Elastic constant C11 among crystals that contain boron

Out of 10 crystals that contain boron, we want the one with an elastic constant C11 of 246 GPa, within 10 GPa. Calculations use PET-OMat-S in UPET 0.3.1 and treat one candidate at a time. Previous calculations have already given the formation energy of all candidates, summarised below.

```
candidate          formation energy (eV/atom)
In2B2SbAsN2 (R3m)                       0.011
CaZrPt6B (P4mm)                        −0.846
Sc6SiSnB (P-6)                         −0.461
AlBAsN (R3m)                           −0.576
Ga3B2N5 (I-4m2)                        −0.484
GaBSbP3 (P3m1)                          0.095
CoRuB2 (I-4m2)                         −0.240
Al2GaBN4 (I-4)                         −0.999
AlBP2 (P3m1)                           −0.217
ScBN2 (R-3m)                           −0.292
```

Previous results for crystals that contain boron indicate that the elastic constant C11 is mostly lower when the formation energy is higher. That helps us choose among the candidates.

For Al2GaBN4, the first crystal we calculate, the elastic constant C11 is 349 GPa.

The value exceeds the target, so AlBAsN, with a higher formation energy of −0.576 eV/atom, comes next and gives 311 GPa.

The value exceeds the target. Next is ScBN2, with a higher formation energy, namely −0.292 eV/atom. The calculation gives 242 GPa.

This crystal matches the target of 246 GPa, and the search ends after three runs.